Setting the density of Si (diamond) by biaxial strain in the (111) plane

This memo records a search for the biaxial strain in the (111) plane at which Si (diamond) has a density of 2.26 g/cm³, within 0.01 g/cm³, using PET-OMAD-S in UPET 0.3.1. Runs are available only at the following settings: -2, -1, 0, +1 and +2 %.

At 0 %, the first result is 2.33 g/cm³. Value so far: too high. Known behaviour: stretching a crystal usually lowers its density. Next setting: +1 %, result 2.29 g/cm³. By a linear estimate, the target lies at about +1.8 %. Running at the nearest available setting, +2 %, gives 2.26 g/cm³. This satisfies the tolerance, so no further runs are needed. Total: three runs.

All runs described above are listed below in the order in which they were made.

```
strain (%)  density (g/cm³)
0                      2.33
1                      2.29
2                      2.26
```